# Strain along [010] under uniaxial stress required for a given mean nearest-neighbour distance of Ta3NbC4 (Cmmm)

At which strain along [010] under uniaxial stress does the mean nearest-neighbour distance of Ta3NbC4 (Cmmm) come to 2.198 Å, within 0.003 Å? Calculations with rev-vdW-DF2, performed in CP2K, are used to answer this. Calculations are available only at the following settings: -3, -2, -1 and 0 %.

At 0 %, the initial run gives 2.217 Å. The value so far is too high. Since stretching a crystal usually moves its atoms apart, the next run uses −1 %, which gives 2.199 Å. The result is close enough to the target, and the search stops after two runs.